**Solving for the strain along [0001] under uniaxial stress at which MgZn2CdS4 (P3m1) reaches a target density**

The strain along [0001] under uniaxial stress is varied for MgZn2CdS4 (P3m1). The aim is a density of 3.896 g/cm³, with a tolerance of 0.005 g/cm³. Quantum ESPRESSO 7.5 computes each run with PBEsol. The search is limited to the settings -3, -1.5, 0, +1.5 and +3 %.

We start at 0 %. The result is 3.845 g/cm³. The value so far is too low. We know that stretching a crystal usually lowers its density. The next setting is therefore -1.5 %. It gives 3.873 g/cm³. Draw a straight line through the last two points. It meets the target near -2.7 %. At -3 %, the closest setting, we get 3.894 g/cm³. This is within the tolerance. The search ends.

The runs are summarized in the following table. They appear in the order in which they were carried out.

| strain (%) | density (g/cm³) |
|---|---|
| 0 | 3.845 |
| -1.5 | 3.873 |
| -3 | 3.894 |